The task is to find a maximum zone-centre phonon frequency without LO shift of 334 cm⁻¹, within 20 cm⁻¹, among 12 crystals that contain mercury. Candidates are calculated one at a time using PBEsol in VASP. The known mean atomic mass of all candidates is listed in the following table.

```json
[
  {"candidate": "Zn3HgSeS3", "structure": "P3m1", "mean atomic mass (u)": 71},
  {"candidate": "CdHg4S5", "structure": "Imm2", "mean atomic mass (u)": 108},
  {"candidate": "Cd3HgTe2Se2", "structure": "P3m1", "mean atomic mass (u)": 119},
  {"candidate": "Mg2HgS3", "structure": "P3m1", "mean atomic mass (u)": 58},
  {"candidate": "MgHgS2", "structure": "P6_3mc", "mean atomic mass (u)": 72},
  {"candidate": "Zr3Hg", "structure": "Pm-3n", "mean atomic mass (u)": 119},
  {"candidate": "MgHg2Te2S", "structure": "Imm2", "mean atomic mass (u)": 119},
  {"candidate": "Hg2PbSeS2", "structure": "I-4m2", "mean atomic mass (u)": 125},
  {"candidate": "Hg4TeSeS2", "structure": "P3m1", "mean atomic mass (u)": 134},
  {"candidate": "Be3HgSe2S2", "structure": "P3m1", "mean atomic mass (u)": 56},
  {"candidate": "MgAl4HgO8", "structure": "F-43m", "mean atomic mass (u)": 33},
  {"candidate": "MnHgTeSe", "structure": "P3m1", "mean atomic mass (u)": 116}
]
```

In earlier results for crystals that contain mercury, the mean atomic mass and the maximum zone-centre phonon frequency without LO shift mostly moved in opposite directions, with a higher mean atomic mass matching a lower maximum zone-centre phonon frequency without LO shift. This informs which candidate comes next.

The calculation for MgAl4HgO8, the first candidate, yields a maximum zone-centre phonon frequency without LO shift of 811 cm⁻¹. The result exceeds the target. We move to a higher mean atomic mass and take Cd3HgTe2Se2 (119 u), which yields 187 cm⁻¹. A linear estimate from the last two results gives a mean atomic mass of about 99 u. The closest remaining candidate is CdHg4S5, at 108 u, which yields 280 cm⁻¹. To raise the value, the next candidate has a lower mean atomic mass. This is Zn3HgSeS3 at 71 u, giving 332 cm⁻¹. This crystal falls within the tolerance and is therefore the match. The search took four runs.